### Finding the share of Ga replaced by Al that gives Ga2O3 (R-3c) its target band gap

The question for Ga2O3 (R-3c) is at which share of Ga replaced by Al its band gap reaches 2.89 eV, within 0.20 eV. We answer it with PBE calculations in VASP. The settings available for runs are 0, 25, 50, 75 and 100 %, and only those.

Starting point: 100 %, which gives 5.85 eV. Too high at the very first setting, which was already at the edge of the range. So the search can only continue on one side, and 75 % is the next stop. It returns 4.53 eV. A linear estimate from the last two points puts the target near 44 %, so we run the closest setting, 50 %, and get 3.62 eV. A straight line through the last two runs reaches the target at about 30 %. The nearest available setting is 25 %, which gives 3.00 eV. Close enough to the target of 2.89 eV, so we are done after four runs.